This workflow looks for the biaxial strain in its plane that brings the minimum direct gap of GeBi2Te4 (single layer) to 0.55 eV, with a tolerance of 0.01 eV. The calculations use vdW-DF-cx in SIESTA. Runs are available only at the following settings: -1, 0, +1 and +2 %.

The starting point is 0 %, and the result there is 0.65 eV. The value is too high. Since one run alone does not tell which direction lowers it, a second run follows at −1 %, giving 0.73 eV.

A linear estimate from the last two results places the target near +1.3 %. The next run is therefore at +1 %, the closest setting available, and it gives 0.55 eV. With this result inside the tolerance, the workflow stops, having used three runs in total.

Here is the complete set of runs from this workflow, arranged by the order of execution.

```
strain (%)  minimum direct gap (eV)
0                              0.65
−1                             0.73
1                              0.55
```